At which biaxial strain in the (0001) plane does the volume per atom of Ga3InTeSe3 (P3m1) come to 27.89 Å³, within 0.05 Å³? We answer this with PBE+D3(BJ) calculations in GPAW. The available settings are 0, +1, +2 and +3 %. No others can be used.

At 0 %, the first run yields 26.94 Å³. The value so far is too low. We know that stretching a crystal usually gives it more volume. The next setting is therefore +2 %. It gives 27.56 Å³.

The linear estimate from the last two runs is about +3.1 %. We run the nearest setting, +3 %. The result is 27.88 Å³. That lies within the tolerance. The search took three runs.